## Finding the pressure for a set lattice parameter a in Li2SiPb (P6_3/mmc)

The task is to find the pressure that brings the lattice parameter a of Li2SiPb (P6_3/mmc) to 4.78 Å, within 0.01 Å. Each run uses PBEsol in the unnamed code. Runs are possible at 0, 0.5, 1 and 2 GPa only.

The initial setting is 0 GPa, and the result is 4.84 Å. The current value is too high. It is known that pressure usually shortens the lattice parameters. This points the search to 0.5 GPa, and the run there gives 4.82 Å.

The value moved toward the target without reaching it. A run further on, at 1 GPa, gives 4.81 Å. A straight line through the last two runs reaches the target at about 2.50 GPa. The nearest available setting is 2 GPa, and it gives 4.78 Å. The value falls within the tolerance of the target, which ends the search.